## Choice of biaxial strain in the (001) plane for a target electronic permittivity of C (diamond)

Target: an electronic permittivity of 5.815 for C (diamond), within 0.005. The biaxial strain in the (001) plane is varied, and each run is calculated with PBEsol in Quantum ESPRESSO. Only the settings -2, -1, 0, +1 and +2 % are accessible to the calculations.

The run at 0 % comes first and gives 5.840. The result exceeds the target, but one run cannot show the direction. A second run, at +2 %, yields 5.901. By linear estimate from the last two runs, the target lies at about -0.8 %. The run at -1 %, the nearest setting available, gives 5.816. This lies within the tolerance, and the search is complete.